For AlGaInP3 (P3m1), the question was at which biaxial strain in the (0001) plane its volume per atom would equal 21.357 Å³, within 0.070 Å³. It was answered with AM05 calculations run in VASP. Runs were possible only at -2, -1, 0, +1 and +2 %.

The first run, at 0 %, gave 21.995 Å³. The last value was too high. The next setting, −1 %, was taken from the side indicated by the fact that stretching a crystal usually gives it more volume, and the run gave 21.669 Å³. From the last two runs, a linear estimate placed the target near −2.0 %. The closest setting that could be used was −2 %, where the value was 21.347 Å³. The result matched the target of 21.357 Å³ within the tolerance, and no further runs were made.